**Dependence of the electron affinity of CdI2 (single layer) on biaxial strain in its plane**

At which biaxial strain in its plane does the electron affinity of CdI2 (single layer) equal 3.82 eV, within 0.01 eV? The question is answered by r2SCAN calculations in GPAW. The admissible settings for a run are limited to -2, -1, 0, +1 and +2 %.

The search begins at 0 %, where the result is 3.75 eV. With the value too low and the trend unknown, the next run is placed at +2 %, giving 3.82 eV. This satisfies the tolerance. In total the search comprised two runs.